# Adjustment of share of Zr replaced by V to reach the required lattice parameter c of ZrWSi (P-62m)

Target: a lattice parameter c of 3.54 Å for ZrWSi (P-62m), tolerance 0.02 Å. Variable: share of Zr replaced by V. Calculations: PET-OMat-S in UPET. Calculations can be carried out for 0, 33.3, 66.7 and 100 % only, and at no other setting.

Starting at 66.7 %, the calculation gives 3.29 Å. Since the result falls short of the target and a single point gives no direction, a probe at 33.3 % follows. It returns 3.42 Å. A straight line through the last two runs reaches the target at about 2 %. The nearest available setting is 0 %, which gives 3.54 Å. This satisfies the tolerance, so no further runs are needed. Total: three runs.